Calculations with HSEsol in the unnamed code are used, one candidate at a time, to find which of 11 crystals of space group R-3 reaches a band gap of 4.4 eV, allowing 0.1 eV. The geometries are taken from an earlier relaxation carried out with PBEsol. Already known for all of them, the mean atomic mass is shown in the following table.

```
candidate  mean atomic mass (u)
WTeO6                     50.93
ScGa3O6                   35.01
CdTiO3                    41.65
ScGaO3                    32.54
CaTiO3                    27.19
MgTiO3                    24.03
TiZnO3                    32.25
In2O3                     55.53
Al2O3                     20.39
Sc2O3                     27.58
Ba2TaBiO6                 76.06
```

Among crystals of space group R-3, a higher mean atomic mass has generally gone together with a smaller band gap in earlier results, which helps to decide which candidate to try.

The search opens with ScGa3O6, for which the result is 5.2 eV. To bring the result down, a crystal with a higher mean atomic mass is needed, and CdTiO3, with a mean atomic mass of 41.65 u, gives 4.6 eV. As the result is too high, the search moves to a higher mean atomic mass and takes WTeO6 (50.93 u), which comes out at 3.2 eV. After three runs, the closest result remains that of CdTiO3, at 4.6 eV. The search rule and the values obtained so far indicate that the wanted crystal has a mean atomic mass between 41.65 u and 50.93 u, and as no untried candidate lies in that range, the search ends without a match.